Calculations at the MACE-MPA-0 level in MACE 0.3.16 are used here to find at which strain along [11-20] under uniaxial stress the density of Re4As6S3 (R3m) equals 8.42 g/cm³, within 0.01 g/cm³. At present, the calculations can be carried out at -2, -1, 0, +1 and +2 % only.

At 0 %, the first result is 8.50 g/cm³.

So far the result is too high. It is known that stretching a crystal usually lowers its density. Following this, the search moves to +2 % and obtains 8.42 g/cm³. This lies within the tolerance, so the search ends here.